This report tracks a search: we vary the biaxial strain in the (0001) plane for Ti3Co3SiGe2 (P-6) until its volume per atom reaches 13.395 Å³ within 0.020 Å³, calculating with r2SCAN in VASP. We restrict the search to -1, 0, +1 and +2 %, since the setup allows runs at these settings only.

At -1 %, the first calculation yields 13.099 Å³. The last run leaves the value too low. It is known that stretching a crystal usually gives it more volume. Accordingly, the next run takes +1 %, giving 13.382 Å³. This is within the tolerance, so the search ends.